We determine the pressure for which the lattice parameter a of GaBN2 (P-6m2) comes to 2.899 Å, within 0.001 Å, by a sequence of calculations with HSE06+D3 in VASP. At settings other than 0, 1, 2, 3 and 4 GPa, no runs could be done.

Starting at 0 GPa, one obtains 2.913 Å.

It is known that pressure usually shortens the lattice parameters. With the current value too high, the search therefore moves to 1 GPa, where the result is 2.909 Å.

The direction was correct, the step too small. Continuing to 3 GPa gives 2.902 Å.

A straight line through the last two runs reaches the target at about 3.9 GPa. The nearest available setting is 4 GPa, which gives 2.899 Å.

This lies within the tolerance, and the search ends after four runs.